Calculations with HSE03 in VASP are run on 13 crystals that contain aluminium, one after the other, until one has a band gap of 2.30 eV within 0.20 eV. The geometries used here come from a prior PBEsol relaxation.

Known values of the mean atomic mass for all candidates:

\begin{tabular}{lrr}
\hline
candidate & structure & mean atomic mass (u) \\
\hline
AlBN2 & P-4m2 & 16.45 \\
AlSbAs2 & P3m1 & 74.65 \\
AlGaInP3 & P3m1 & 50.74 \\
GaAl3N4 & P-43m & 25.84 \\
ScAlN2 & Pmn2\_1 & 24.99 \\
YScAl2N4 & Pmmm & 30.48 \\
AlInSbN & P3m1 & 69.39 \\
AlF3 & R-3c & 20.99 \\
Al2CuAgS4 & I-4 & 44.20 \\
Sc5AlN6 & P2/m & 27.98 \\
AlGaAuP3 & P3m1 & 64.43 \\
AlIn3N4 & R-3m & 53.43 \\
MgAl2S4 & spinel & 29.50 \\
\hline
\end{tabular}

Earlier results for crystals that contain aluminium show that those with a higher mean atomic mass mostly have a smaller band gap. This guides the choice.

First candidate: Sc5AlN6. Result: 0.93 eV.

Too low. Next is AlBN2, whose mean atomic mass is lower at 16.45 u. The result is 4.14 eV.

A straight line through the last two results puts the target at a mean atomic mass of about 23.06 u. Of those left, ScAlN2 is nearest, with 24.99 u. It gives 2.20 eV.

That is within the tolerance, so this crystal is the one sought. The search took three runs.